Calculations with WC, performed in SIESTA 5.4.2, are used to locate the biaxial strain in the (110) plane at which LaRu2P2 (I4/mmm) has a volume per atom of 17.0 Å³, within 0.1 Å³. Calculations are available only at the following settings: -2.4, -1.2, 0, +1.2 and +2.4 %.

The search begins at 0 %, where the result is 17.3 Å³. It is well established that stretching a crystal usually gives it more volume. As the current result was too high, the setting -2.4 % was the sensible next choice, and it returned 16.6 Å³. Drawing a straight line through the last two points places the target near -1.0 %. The run is made at -1.2 %, the nearest possible setting, and returns 16.9 Å³. With this result inside the tolerance, the search is complete after three runs.